Si7Ge (Amm2): locating a target density as a function of biaxial strain in the (100) plane

The biaxial strain in the (100) plane at which the density of Si7Ge (Amm2) reaches 2.78 g/cm³, within 0.01 g/cm³, is determined from LDA calculations performed with CP2K. Only the settings -1, -0.5, 0, +0.5 and +1 % were accessible to the calculations.

The first run, at 0 %, gives 2.82 g/cm³. +0.5 % was tried next, because the value so far was too high and stretching a crystal usually lowers its density. It gave 2.80 g/cm³.

The target is estimated at roughly +1.00 % by a straight line through the last two points. The calculation is performed at the nearest available setting, +1 %, giving 2.78 g/cm³. This result is within the tolerance, so the search was concluded.